**Finding the pressure that sets the mean nearest-neighbour distance of Eu2ZnCd (P4/mmm)**

Which pressure brings the mean nearest-neighbour distance of Eu2ZnCd (P4/mmm) to 3.1750 Å? We accept results within 0.0030 Å. Each run is done with VASP 6.6.1 at the PBEsol level. Runs are only possible at 0, 1, 2 and 3 GPa.

Run 1 is at 0 GPa and gives 3.2008 Å. The last result is too high. The relevant physics is that pressure usually brings the atoms closer together. 2 GPa lies on the side this suggests. Its result is 3.1522 Å. A straight line through the last two runs reaches the target at about 1.1 GPa. The nearest available setting is 1 GPa, which gives 3.1755 Å. That is within the tolerance of the target. The search ends here.

All runs from this page are collected here. They appear in the order they were made.

| pressure (GPa) | mean nearest-neighbour distance (Å) |
|---|---|
| 0 | 3.2008 |
| 2 | 3.1522 |
| 1 | 3.1755 |